This section determines the share of Co replaced by Ir at which the longitudinal speed of sound of CoSn (P6/mmm) reaches 5.03 km/s, within 0.03 km/s, using r2SCAN calculations in the unnamed plane-wave code. Calculations are available only at the settings 0, 33.3, 66.7 and 100 %.

At 66.7 %, the initial run gives 4.83 km/s. To learn which way to move from a value below the target, a second calculation is carried out at 33.3 %. It gives 5.01 km/s. This satisfies the tolerance, which concludes the search.